At which pressure does the band gap of SrHfO3 (cubic perovskite) reach 3.907 eV, within 0.006 eV? This is answered here by calculations with BLYP in Quantum ESPRESSO. For this question, results exist at 0, 3, 6 and 9 GPa only.

A first calculation at 0 GPa yields 3.792 eV. Run one used an extreme setting and fell short of the target. With only one direction left to try, 3 GPa came next and gave 3.835 eV.

Drawing a straight line through the last two points gives about 8.0 GPa for the target. The nearest setting we can use is 9 GPa. It gives 3.909 eV. That result is close enough to the target of 3.907 eV, and no further runs are needed.